The question in this part is which of 10 crystals of space group P3m1 has a Fermi velocity of 7.41 ×10⁵ m/s, within 0.10 ×10⁵ m/s, where the Fermi velocity is calculated for one candidate at a time with PBE in VASP. For each of the candidates, the mean nearest-neighbour distance had already been calculated previously, and the values are listed below.

| candidate | mean nearest-neighbour distance (Å) |
|---|---|
| PdPtPbSb | 2.778 |
| GaAuTe2 | 2.705 |
| TiVC | 2.062 |
| EuSiN2 | 1.893 |
| InNiPdSn | 2.608 |
| VWCO | 1.947 |
| NbWCO | 2.038 |
| Co2AgRh | 2.524 |
| TaWCO | 2.049 |
| TiMoCN | 2.161 |

Among crystals of space group P3m1, previous results suggest that when the mean nearest-neighbour distance is larger, the Fermi velocity is mostly higher too, so this relation was used to select candidates.

1. The first candidate is TiMoCN, whose Fermi velocity comes out as 2.58 ×10⁵ m/s.
2. The result is too low, which points to a larger mean nearest-neighbour distance. The next candidate is therefore PdPtPbSb, with a mean nearest-neighbour distance of 2.778 Å, and it gives 7.35 ×10⁵ m/s.

This is close enough to the target of 7.41 ×10⁵ m/s, so this crystal is the one that was sought, found after two runs.